Calculations with SCAN in VASP are used to find the pressure that brings the band gap of RbCl (rock salt) to 5.65 eV within 0.02 eV. Only the following settings can be evaluated: 0, 0.5, 1 and 2 GPa.

At 0 GPa, the initial run gives 5.55 eV.

With the first run at the limit of the range giving too low a value, the remaining settings all lie on one side of it. Of these, 1 GPa is taken next. The result is 5.72 eV.

A linear estimate from the last two runs places the target near 0.59 GPa. The run is therefore made at 0.5 GPa, the closest available setting, and gives 5.64 eV.

This meets the tolerance, and the search is complete after three runs.

The table below lists each run described above, in the order performed.

```
pressure (GPa)  band gap (eV)
0                        5.55
1                        5.72
0.5                      5.64
```